We want a crystal with an effective hole mass of 0.39 mₑ, within 0.02 mₑ, from a list of 9 crystals of space group P1. Method: r2SCAN+D3(BJ), program: VASP 6.6.1, one candidate per run. From earlier calculations we already know the band gap for every candidate. Here they are:

| candidate | band gap (eV) |
|---|---|
| In4Se3S | 1.4 |
| BiSb5Te3Se4S2 | 0.7 |
| Hf4TeSe3S4 | 0.7 |
| Be4I5Br3 | 4.7 |
| Si2Sb2Te3S3 | 0.9 |
| Ge3SnSe4S4 | 1.8 |
| GeSn3Se4S4 | 1.9 |
| In4SeS3 | 1.5 |
| GeSnSe2S2 | 1.9 |

The choice is guided by earlier results for crystals of space group P1, where a larger band gap mostly came with a larger effective hole mass.

Ge3SnSe4S4 goes first and gives 0.57 mₑ. Since the value exceeds the target, the next candidate is In4SeS3, whose band gap is smaller at 1.5 eV. Its result is 0.38 mₑ. This is the crystal we were looking for, found after two runs.